Calculations with PET-OMat-S in UPET are used to find the pressure at which BPO4 (I-4) has an isotopically pure lattice thermal conductivity at 300 K of 53.3 W/(m K), within 0.6 W/(m K). The set of permitted settings is limited to 0, 1.5, 3 and 4.5 GPa.

The initial run is made at 0 GPa and gives 47.8 W/(m K).

Only settings on one side of the first run remain, since that run sat at the end of the range and fell below the target. Running 3 GPa gives 57.4 W/(m K).

Drawing a straight line through the last two results puts the target near 1.7 GPa. The next run uses 1.5 GPa and gives 52.9 W/(m K).

The run at 1.5 GPa, with 52.9 W/(m K), meets the target of 53.3 W/(m K). In total the search needed three runs.